**What biaxial strain in the (010) plane gives Cs2Pb2I3Br3 (Cmmm) the mean nearest-neighbour distance we are after**

The question was at which biaxial strain in the (010) plane the mean nearest-neighbour distance of Cs2Pb2I3Br3 (Cmmm) reaches 3.1861 Å, to within 0.0020 Å. I've tried to answer it with PBEsol calculations in the unnamed plane-wave code. I should mention that I'm limited to -0.75, 0, +0.75 and +1.5 %, and runs at any other setting aren't possible.

The first run, at 0 %, gave 3.1620 Å. So far the value had come out too low. As stretching a crystal usually moves its atoms apart, the sensible next step was +1.5 %, and that run gave 3.1862 Å. That falls within the tolerance, so no further runs were needed. Interpolating between the runs, exactly 3.1861 Å would be reached at about +1.494 %.